For CdCl2 (R-3m), the task is to find the pressure at which the isotopically pure lattice thermal conductivity at 300 K equals 3.80 W/(m K) to within 0.08 W/(m K). The runs below are PET-MAD-S 1.6+D3(BJ) calculations done in UPET 0.3.1. Calculations are available at 0, 1.5, 3 and 6 GPa and at no other settings.

The first run, at 0 GPa, gives 2.66 W/(m K).

The first run used a setting at one end of the range, and its value came out too low. Only settings on one side remain, so the next run uses 3 GPa. It gives 3.79 W/(m K).

That is close enough to 3.80 W/(m K), and no further runs are needed.